**Selecting from crystals that contain antimony by extinction coefficient at 193 nm**

The task is to find, among 15 crystals that contain antimony, a crystal with an extinction coefficient at 193 nm of 2.759, within 0.080. Each candidate is calculated in turn with r2SCAN in VASP.

From earlier calculations we already know the band gap of each candidate:

```json
[
  {"candidate": "GaBSbAs", "structure": "Pmm2", "band gap (eV)": 0.00},
  {"candidate": "Lu3ScSb4", "structure": "Pm-3m", "band gap (eV)": 0.00},
  {"candidate": "BaSrSb2O6", "structure": "Cm", "band gap (eV)": 1.11},
  {"candidate": "In3SbAsP", "structure": "Pm", "band gap (eV)": 0.00},
  {"candidate": "ZnIn2SnSb4", "structure": "Pmm2", "band gap (eV)": 0.00},
  {"candidate": "Al3B3SbP2N3", "structure": "P31m", "band gap (eV)": 0.88},
  {"candidate": "BaHfSb2O8", "structure": "P-3m1", "band gap (eV)": 3.10},
  {"candidate": "Ba2BiSbO6", "structure": "R-3", "band gap (eV)": 2.30},
  {"candidate": "CaMg2SbN", "structure": "P4/mmm", "band gap (eV)": 0.46},
  {"candidate": "AlGa4In3Sb8", "structure": "Pm", "band gap (eV)": 0.00},
  {"candidate": "GaInSbAs", "structure": "Pmm2", "band gap (eV)": 0.00},
  {"candidate": "ScAg2SbS4", "structure": "P2/m", "band gap (eV)": 0.54},
  {"candidate": "CuSiSbS", "structure": "R3m", "band gap (eV)": 0.45},
  {"candidate": "AlGaSbAs", "structure": "Pmm2", "band gap (eV)": 0.45},
  {"candidate": "TlSbF8", "structure": "Amm2", "band gap (eV)": 1.86}
]
```

Among crystals that contain antimony, a larger band gap has mostly gone with a lower extinction coefficient at 193 nm in earlier results, which helps us decide what to try.

The first candidate is AlGaSbAs, with an extinction coefficient at 193 nm of 2.530. The value falls short, so we look for a smaller band gap. GaBSbAs has 0.00 eV and gives 2.781. That is a hit: GaBSbAs gives 2.781, close enough to 2.759, found after two runs.